The search covers 14 crystals that contain zirconium, with the goal of an elastic constant C11 of 216.12 GPa within 10.00 GPa. One candidate at a time is calculated with PET-OMAD-S, run in UPET 0.3.1. For each candidate, the mean nearest-neighbour distance has been computed before. The following table lists these values.

```
candidate,structure,mean nearest-neighbour distance (Å)
Zr3Pd5,P4/mmm,2.7764
ZrInAu2,Heusler,2.9074
ZrHfGe2,P4/mmm,2.6930
Zr2Ta2CN,P3m1,2.2028
ZrTaGe2,R-3m,2.6276
ZrHfTi2N4,R3m,2.1676
ZrNbSiC,R3m,2.3429
ZrVN2,R-3m,2.1340
Zr2HfN3,I4/mmm,2.2390
Zr4AlGe,P-6m2,2.8152
ZrVC2,P4/mmm,2.1959
Zr2ZnCuSi4,P-4m2,2.5692
ZrHf2MoN4,P3m1,2.2353
ZrHf2N2,R-3m,2.2364
```

In earlier results for crystals that contain zirconium, candidates with a larger mean nearest-neighbour distance have mostly had a lower elastic constant C11. This is used here to narrow the choice. The first candidate is ZrVN2, and its elastic constant C11 comes out as 427.46 GPa. To bring the value down toward the target, we move to a larger mean nearest-neighbour distance with ZrTaGe2, whose mean nearest-neighbour distance is 2.6276 Å. Its result is 212.24 GPa. Its result matches the target of 216.12 GPa within the tolerance, so the search stops after two runs with this crystal.